At which biaxial strain in the (100) plane does VSnSe2S2 (Pm) have a mean nearest-neighbour distance of 2.4641 Å, within 0.0010 Å? To be answered by rev-vdW-DF2 calculations in VASP 6.6.1. Runs are available only at 0, +1.5, +3 and +4.5 %.

Initial setting 0 %, result 2.4488 Å. +1.5 % was chosen next because stretching a crystal usually moves its atoms apart and the value so far is too low. It gives 2.4563 Å. From a linear fit to the last two runs, target near +3.1 %. Closest setting +3 % gives 2.4647 Å. Result 2.4647 Å at +3 %, within tolerance. Search ends.

Table of runs, in the sequence in which they were carried out:

```
strain (%),mean nearest-neighbour distance (Å)
0,2.4488
1.5,2.4563
3,2.4647
```